The question is which of 11 crystals that contain sulfur has a minimum direct gap of 1.612 eV, within 0.070 eV. The minimum direct gap is calculated with TPSS in VASP, one candidate at a time. Structures came from an earlier relaxation with r2SCAN. For all candidates, the mean atomic mass is known beforehand:

```
candidate    structure  mean atomic mass (u)
HfSnS4           P-4m2                 70.91
Mg5SeS4           Imm2                 32.87
KAlTeS            Pmm2                 56.44
HfCu2HgSeS3         Cm                 85.17
Pb5Se2S3          Immm                129.01
RuS2              Pnnm                 55.06
Cd3TeSeS          Imm2                 95.98
Hf3SnS8             P2                 75.89
Pb3Se2S           Immm                135.27
Ge4Se7S             C2                 72.95
Zn3TeSeS          Imm2                 72.46
```

For crystals that contain sulfur, earlier results suggest that a higher mean atomic mass usually comes with a smaller minimum direct gap, so the choice follows that trend. I began with Zn3TeSeS and got a minimum direct gap of 1.269 eV. Too low. Moving to a lower mean atomic mass, the next candidate is KAlTeS at 56.44 u, giving 0.728 eV. That moved away from the target for KAlTeS, so the rule based on mean atomic mass clearly has limits. To bring the value up, Mg5SeS4 is next, as its mean atomic mass is lower (32.87 u). The result is 3.183 eV. A straight line through the last two results puts the target at a mean atomic mass of about 47.95 u. Of those left, RuS2 comes nearest (55.06 u), and it gives 1.575 eV. With that, the search is over, since this crystal meets the target within tolerance.